We searched for the biaxial strain in the (0001) plane that brings the density of LiNbF6 (R-3) to 3.01 g/cm³ within 0.01 g/cm³, calculating each setting with PBEsol in Quantum ESPRESSO 7.5. The available runs are restricted to -3, -2, -1 and 0 %, and intermediate settings were not computed.

The search began at 0 %, where the value is 2.95 g/cm³. It is known that stretching a crystal usually lowers its density. As the value so far is too low, the search turned to −2 %, where the result was 3.06 g/cm³. By a linear estimate from the last two results the target lies near −1.1 %, so the next run was at −1 %, the closest available, giving 3.00 g/cm³. This is within the tolerance, which ends the search after three runs.